### Finding the strain along [010] under uniaxial stress at which CuAg5Sn2 (Pmm2) reaches a target uniaxial stress

Question: what strain along [010] under uniaxial stress gives CuAg5Sn2 (Pmm2) a uniaxial stress of −0.38 GPa, within 0.07 GPa? The runs below use r2SCAN as implemented in VASP 6.6.1. Runs are available at -1, -0.5, +0.5 and +1 % and at no other settings.

At −1 %, the result is −0.80 GPa. So far the result is too low. Because more stretching needs more tensile stress, the next run used +0.5 %. It gives 0.37 GPa. A straight line through the last two runs reaches the target at about −0.46 %. The nearest available setting is −0.5 %, which gives −0.38 GPa. This meets the target within the tolerance, which ends the search after three runs.